For ZrHf2NbO8 (P-4m2), the strain along [110] under uniaxial stress giving a transverse strain of 0.40 %, with a tolerance of 0.04 %, was searched for. The calculations were carried out at the PBE level using VASP 6.6.1. No runs can be carried out except at -1.5, -0.75, +0.75 and +1.5 %.

At -0.75 %, a value of 0.19 % was obtained in the first run. So far the result is too low. It is known that a crystal that is stretched in one direction usually shrinks across it. Accordingly, -1.5 % is chosen as the next setting, and 0.39 % is obtained. This lies within the tolerance, and the search is ended.